Target: an ionisation energy of 5.39 eV, within 0.09 eV. Candidates: 15 films that contain cadmium. Method: PBE in SIESTA, one candidate per run. Structural relaxation was done in advance, with PBEsol.

Earlier calculations give the band gap of each candidate:

| candidate | crystal structure | film | band gap (eV) |
|---|---|---|---|
| Cd2Pb3Te4Se(11-20) | R-3m | 8.8 Å | 0.76 |
| CdSiTeC(11-20) | P3m1 | 7.7 Å | 0.46 |
| Zn2CdHgS4(010) | Cm | 9.9 Å | 1.92 |
| TiCdCu2S4(100) | I-42m | 10.9 Å | 0.76 |
| CsLaCdN2(100) | Cmc2_1 | 7.4 Å | 0.38 |
| Cd5TeSeS3(11-20) | R3m | 4.2 Å | 2.35 |
| Ca3CdO4(110) | P4/mmm | 9.5 Å | 2.06 |
| Cd5TeSe2S2(100) | I-4m2 | 8.6 Å | 1.30 |
| La2CdSnO6(001) | P2_1/c | 9.0 Å | 2.02 |
| Zn4CdSe5(100) | I-4m2 | 4.0 Å | 2.51 |
| ZnCdTe2(11-20) | R3m | 8.9 Å | 1.91 |
| ZnCd2S3(100) | C2 | 18.0 Å | 1.89 |
| Mg2Zn2CdS5(11-20) | R3m | 7.9 Å | 2.78 |
| Mn3Cd2Te5(11-20) | R3m | 9.0 Å | 0.15 |
| HgCdSe2(11-20) | P3m1 | 4.3 Å | 2.09 |

Previous results on films that contain cadmium indicate that the ionisation energy is mostly higher when the band gap is larger. This trend directs the search.

For HgCdSe2(11-20), the first candidate, the ionisation energy is 5.55 eV. The value is too high. The candidate Zn2CdHgS4(010) has a smaller band gap, 1.92 eV, and its result is 5.68 eV. The result for Zn2CdHgS4(010) moved away from the target, against the rule of thumb. The band gap alone does not decide the outcome. The search continues. Since the value is above the target, the search moves to a smaller band gap. ZnCd2S3(100), at 1.89 eV, yields 6.02 eV. With ZnCd2S3(100), the value moved away from the target instead of toward it. The band gap is only a rough guide. The search proceeds. Since the value is above the target, the search moves to a smaller band gap. Cd5TeSe2S2(100), at 1.30 eV, yields 5.36 eV. This matches 5.39 eV within the tolerance. The search ends here.